Which pressure gives SnS2 (CdI2 type) an electronic permittivity of 10.722? A deviation of up to 0.100 is accepted. The electronic permittivity is calculated with PBE+D3(BJ) in ABINIT. Only 0, 1.5, 3, 4.5 and 6 GPa are open to calculation.

The first run, at 0 GPa, gives 8.321. The value from the first run is too low. That run used an extreme setting, so every remaining setting lies on one side. We try 3 GPa next and get 9.727. Assuming a straight line through the last two runs, the target falls at about 5.1 GPa. The nearest setting, 4.5 GPa, gives 10.237. A straight line through the last two results points to 5.9 GPa. The nearest setting we can use is 6 GPa. It gives 10.678. The target is 10.722, and this result lies within the tolerance. We stop here.